Band gap of RbCl (CsCl type) as a function of biaxial strain in the (110) plane

Goal: find the biaxial strain in the (110) plane at which the band gap of RbCl (CsCl type) reaches 5.050 eV, within 0.010 eV. Calculations with PBE in GPAW 26.7.0 are used to answer this. Relaxation of the structures was done separately, with PBEsol, ahead of these runs. Only -2.4, -1.2, 0, +1.2 and +2.4 % are available as settings for the runs.

First run at 0 %: 4.960 eV.

The value lies below the target. Since one run cannot tell which direction helps, a second is made at -1.2 %, with 5.001 eV.

Drawing a straight line through the two latest results puts the target at about -2.6 %, so -2.4 % is used as the nearest available setting. Result: 5.044 eV.

Close enough to 5.050 eV. Done after three runs.

Below is the full list of runs, kept in the order in which they were done.

```
strain (%)  band gap (eV)
0                   4.960
-1.2                5.001
-2.4                5.044
```